### Searching crystals of two elements for a chosen band gap

Which of 12 crystals of two elements has a band gap of 6.4 eV, within 0.2 eV? We calculated the band gap one candidate at a time with HSE06@PBE in GPAW. All structures were relaxed with PBE+D3(BJ) before these calculations. The mean atomic mass, already known for every candidate, is listed below.

```
candidate         mean atomic mass (u)
BaCl2 (Pnma)                        69
GaTe (P6_3mc)                       99
NaI (I4_1/amd)                      75
MgBr2 (R-3m)                        61
GaN (P6_3mc)                        42
Sb2Se3 (Pnnm)                       96
MoSe2 (P6_3/mmc)                    85
ZnS (P6_3/mmc)                      49
ZrS2 (I4_1/amd)                     52
SF4 (P2_12_12_1)                    22
Nb2O5 (Pbam)                        38
Se2S7 (P1)                          42
```

For crystals of two elements, earlier results show a smaller band gap mostly where the mean atomic mass is higher, so this trend guides the search.

The first candidate is NaI, whose band gap comes out as 3.5 eV. Too low, so a lower mean atomic mass was needed next. GaN, with a mean atomic mass of 42 u, yields 2.4 eV. The outcome for GaN runs against the rule of thumb, showing that the mean atomic mass does not account for everything. The search continued. Since the result is too low, we chose SF4, whose mean atomic mass is lower at 22 u, and obtained 6.5 eV. This is within the tolerance, so the crystal sought has been found after three runs.